## Lattice parameter a of In8Te2Se3S3 (P3m1) as a function of share of In replaced by Al

To locate the share of In replaced by Al that brings the lattice parameter a of In8Te2Se3S3 (P3m1) to 3.7920 Å (tolerance 0.0100 Å), we carried out a series of LDA calculations with CP2K 2026.2. Calculations are available only at the following settings: 0, 12.5, 50, 75 and 100 %.

An initial calculation at 100 % yields 3.7234 Å. A value below the target at the limiting setting restricted the search to the settings on the opposite side. Accordingly, 75 % was chosen for the second run, and it gave 3.7985 Å. This lies within the tolerance of the target value, and the search therefore stops here. The exact target of 3.7920 Å corresponds, by interpolation between the runs, to about 77.2 %.